Target lattice parameter a of YNbO4 (P-4m2): scan over pressure

The question was at which pressure the lattice parameter a of YNbO4 (P-4m2) would come to 3.5332 Å, with a tolerance of 0.0030 Å. Calculations with PBE in GPAW 26.7.0 were used to answer it. Calculations were possible only at 0, 4, 8 and 12 GPa, so the search was restricted to these settings.

The first run, at 0 GPa, gave 3.5838 Å. The result was too high, and it is known that pressure usually shortens the lattice parameters. The search therefore moved to 4 GPa, which gave 3.5631 Å. Drawing a straight line through the last two results gave about 9.8 GPa for the target. The run at 8 GPa, the nearest possible setting, gave 3.5443 Å. A linear estimate from the last two runs put the target at about 10.4 GPa, so we ran at 12 GPa, the closest setting available. It gave 3.5269 Å. The search ended without a match. Between 8 GPa and 12 GPa, which are neighbours among the available settings, the result crossed 3.5332 Å, yet neither value was close enough. Of the two, 12 GPa was closer with 3.5269 Å. Interpolating linearly gave an estimate of about 10.6 GPa.

Each run described above appears in the table that follows, in the order in which it was carried out.

| pressure (GPa) | a (Å) |
|---|---|
| 0 | 3.5838 |
| 4 | 3.5631 |
| 8 | 3.5443 |
| 12 | 3.5269 |